**Finding the biaxial strain in the (0001) plane that gives Li2TaNbO6 (R3) the right volume per atom**

To settle which biaxial strain in the (0001) plane yields a volume per atom of 10.787 Å³ for Li2TaNbO6 (R3), within 0.040 Å³, a series of PET-OMAD-S calculations was run in UPET 0.3.1. Because runs can only be performed at -2.4, -1.2, 0, +1.2 and +2.4 %, the question comes down to choosing among these settings.

A first calculation at 0 % yields 10.500 Å³. It is known that stretching a crystal usually gives it more volume. Since the value found so far is too low, the search shifts accordingly to +1.2 %, where the result is 10.673 Å³. A straight line through the last two runs reaches the target at about +2.0 %. The nearest available setting is +2.4 %, which gives 10.854 Å³. No available setting delivers the target of 10.787 Å³ within the tolerance. It lies between the results of the neighbouring settings +1.2 % and +2.4 %, of which +2.4 % is closer at 10.854 Å³. Drawing a straight line between those two results suggests the target would be met at around +2.0 %.